For Al2Ga3As5 (I-4m2), the aim is to locate the strain along [100] under uniaxial stress at which the volume per atom equals 22.654 Å³ within 0.030 Å³. The runs below were done with PET-MAD-S 1.6 in UPET 0.3.1. For this question the available runs cover -1.5, 0, +1.5 and +3 % only.

Starting at 0 %, the calculation gives 22.857 Å³.

Given that stretching a crystal usually gives it more volume, a result that is too high calls for a move toward −1.5 %. The run there gives 22.661 Å³. This result lies within the tolerance, and the search ends.